Among 8 crystals of space group P2/m that contain sulfur, a crystal with a maximum zone-centre phonon frequency without LO shift of 354.90 cm⁻¹ within 8.00 cm⁻¹ is sought. The maximum zone-centre phonon frequency without LO shift is obtained for one candidate after another from PET-OMat-S calculations in UPET 0.3.1. For each candidate, the volume per atom is already known from previous calculations and is listed below.

| candidate | volume per atom (Å³) |
|---|---|
| Sn6TeSe2S3 | 27.26 |
| ScAlSeS2 | 22.44 |
| Ge3SeS2 | 21.03 |
| Li2TiNiS4 | 15.94 |
| ScInSeS2 | 23.72 |
| FeReS4 | 15.04 |
| ZrPdTe2S2 | 24.23 |
| ScGaSeS2 | 22.72 |

Previous results for crystals of space group P2/m that contain sulfur suggest that a larger volume per atom is mostly accompanied by a lower maximum zone-centre phonon frequency without LO shift. The next candidate is chosen on this basis.

1. For ScInSeS2, the first candidate, the calculated maximum zone-centre phonon frequency without LO shift is 325.88 cm⁻¹.
2. Since the result falls short of the target, the next candidate should have a smaller volume per atom. This is ScAlSeS2 (22.44 Å³), which gives 428.28 cm⁻¹.
3. The linear estimate based on the last two results corresponds to a volume per atom of approximately 23.36 Å³. The next candidate is therefore ScGaSeS2, with 22.72 Å³, which gives 354.96 cm⁻¹.

This crystal meets the target of 354.90 cm⁻¹ within the tolerance and is the one sought.